The electron affinity of AlP (zinc blende) as a function of thickness of a film with (110) faces

For AlP (zinc blende), the task is to locate the thickness of a film with (110) faces that gives an electron affinity of 5.166 eV, with a tolerance of 0.030 eV. The runs are done with r2SCAN in VASP 6.6.1. These calculations start from structures relaxed with PBEsol, not with the method used for the properties themselves. We cannot choose the setting freely, because runs are possible only at 5.8, 9.7, 13.6 and 17.4 Å.

The search begins at 17.4 Å, where the value is 4.540 eV.
Since the first run, made at the end of the range, gave a value that was too low, every setting that could raise it lies on the same side. We take 9.7 Å next and find 4.691 eV.
That step was not large enough, although the direction was correct. At 5.8 Å, further along, the result is 5.163 eV.
This agrees with the target within the tolerance, which concludes the search.